A search among crystals that contain aluminium for a crystal with a given formation energy

Which of 9 crystals that contain aluminium has a formation energy of -0.62 eV/atom, within 0.02 eV/atom? We calculate the formation energy one candidate at a time with PET-MAD-S 1.6 in UPET 0.3.1. Values of the volume per atom from earlier calculations are available for all candidates and appear in the table that follows.

| candidate | structure | volume per atom (Å³) |
|---|---|---|
| Li2AlPd | F-43m | 14.06 |
| Al3Ga2Sb5 | R3m | 29.29 |
| Zn2AlAgSe3S | Cm | 22.78 |
| KNa3Al2In2 | P-4m2 | 24.31 |
| Y4AlGaIn4N10 | Pm | 12.71 |
| Al2GaInN4 | P4/mmm | 9.78 |
| AlGaAg2Te4 | P3m1 | 31.34 |
| TiTaAl6 | Cmmm | 15.60 |
| BaAlSn | P-6m2 | 32.49 |

Previous results for crystals that contain aluminium suggest that their formation energy mostly rises with the volume per atom, being higher where the volume per atom is larger. This relation guided which candidates were tried.

For the first candidate, KNa3Al2In2, the calculation gives -0.04 eV/atom.

The result is above the target, so Al2GaInN4, with a smaller volume per atom of 9.78 Å³, is calculated next and gives -0.61 eV/atom.

Since this result lies within the tolerance, the crystal is the one sought, and no further candidates were needed.